The aim is to find, among 14 crystals with the rutile structure, one with a density of 1.0 g/cm³, within 0.2 g/cm³. Candidates are calculated one after the other with PBEsol in VASP 6.6.1. Candidates, with their mean atomic mass as already known:

| candidate | mean atomic mass (u) |
|---|---|
| MnO2 | 28.98 |
| TiTe2 | 101.02 |
| MgF2 | 20.77 |
| Zr2O | 66.15 |
| TiO2 | 26.62 |
| PtSe2 | 117.67 |
| SnSe2 | 92.22 |
| IrO2 | 74.74 |
| VO2 | 27.65 |
| WSe2 | 113.93 |
| WS2 | 82.65 |
| SnH2 | 40.24 |
| BiS2 | 91.03 |
| BeH2 | 3.68 |

The choice of the next candidate follows a trend from earlier results for crystals with the rutile structure: where the mean atomic mass is higher, the density is mostly higher as well.

The search starts with SnH2, which gives 5.1 g/cm³. This is too high, so the next candidate has a lower mean atomic mass: BeH2, with 3.68 u. It gives 1.1 g/cm³. The search ends with this crystal.